For ZrTiC2 (P4/mmm), the thickness of a film with (110) faces is sought at which the density of states near the Fermi level equals 0.19 states/eV per atom to within 0.01 states/eV per atom. The runs were made in the unnamed plane-wave code with r2SCAN+D3(BJ)-ATM. Calculations can be carried out only at the following settings: 6.8, 11.4, 15.9 and 20.5 Å.

A first run was made at 20.5 Å, giving 0.12 states/eV per atom.

As the value from the first run, made at the edge of the available settings, was too low, only settings on one side are left to be considered. The run with 15.9 Å gives 0.14 states/eV per atom.

Since the last step moved in the right direction but fell short, a run further on, at 11.4 Å, was made and gave 0.19 states/eV per atom.

The result lies within the tolerance of the target, and no further runs are made. In total, three runs were required.